The objective is a density of 8.4 g/cm³ for Li2AuSn (F-43m), to within 0.1 g/cm³, by adjusting the pressure. Each run is an optB88-vdW calculation in SIESTA. Calculations are available only at the following settings: 0, 1.5, 3, 4.5 and 6 GPa.

A first calculation at 0 GPa yields 7.7 g/cm³. With the result too low, the next setting is chosen on the side indicated by physics: pressure raises the density. The run at 3 GPa returns 8.1 g/cm³.

The direction was correct but the step too short. Continuing to 6 GPa gives 8.4 g/cm³. The result agrees with the target of 8.4 g/cm³ within the tolerance, so no further runs are needed.